This work finds, by PBEsol calculations with VASP, the biaxial strain in its plane for which the film height of CrGeTe3 (single layer) equals 3.30 Å to within 0.01 Å. Runs are available at 0, +0.8, +1.6 and +3.2 % and at no intermediate values.

The first run, at +3.2 %, gives 3.28 Å.

With the first run at an extreme setting falling short of the target, the search continues only toward the remaining side. At +1.6 %, the value is 3.34 Å.

No setting meets the tolerance. The target of 3.30 Å lies between the results for the neighbouring settings +1.6 % and +3.2 %, yet neither is close enough. The closest is +3.2 %, with 3.28 Å. A straight line between the two results reaches the target at about +2.67 %.